Crystals of three elements screened for a target minimum direct gap

Calculations with PBE+D3(BJ) (PySCF) were run on one candidate after the other to find which of 13 crystals of three elements has a minimum direct gap of 0.31 eV, with a tolerance of 0.05 eV. For every crystal, the structure entering these calculations had first been relaxed with PBE.

Already available for all candidates is the mean atomic mass, as listed here.

```
candidate  structure  mean atomic mass (u)
Al2AsP         P-4m2                  40.0
LiAgF2          P3m1                  38.2
Al5As4P          R3m                  46.6
LiAgF2         I-42d                  38.2
Cd4Te3Se        P3m1                 113.9
CsKBr2          R-3m                  83.0
LiAgF2      P6_3/mmc                  38.2
AlIn3P4         Pmm2                  61.9
AlInP2          P3m1                  50.9
Rb2SnBr6       Fm-3m                  85.5
In2CdSe4       I-42m                  94.0
Al3SbAs2        Imm2                  58.8
Al6As5P           Cm                  47.3
```

Among crystals of three elements, a higher mean atomic mass has mostly gone with a smaller minimum direct gap in earlier results, and the choice of candidates follows this trend.

First in line is Al2AsP, yielding 1.56 eV. Too high. A crystal with a higher mean atomic mass is chosen, CsKBr2 (83.0 u), and gives 4.31 eV. Contrary to the rule of thumb, the value for CsKBr2 lies further from the target, which indicates that the mean atomic mass alone does not decide the outcome. As the value is above the target, Cd4Te3Se is chosen next for its higher mean atomic mass of 113.9 u, and it gives 0.32 eV. Hence this crystal is the one being looked for, and no further candidates need to be examined.